Using VASP with PBEsol, we search for the strain along the line at right angles to a shortest lattice vector under uniaxial stress at which SnSb2Te4 (single layer) reaches an electron affinity of 4.517 eV, within 0.020 eV. Calculations are available only at the following settings: 0, +1.5, +3 and +6 %.

A first run at 0 % yields 4.300 eV.

Since the first run already sat at one end of the range of settings and its value was too low, the remaining candidates all lie on one side of it. Of these, +1.5 % comes next, and it gives 4.402 eV.

Taking the last two runs and joining them with a straight line, we expect the target at roughly +3.2 %. The closest available setting, +3 %, gives 4.524 eV.

At +3 % we obtain 4.524 eV, which meets the target. In total the search needed three runs.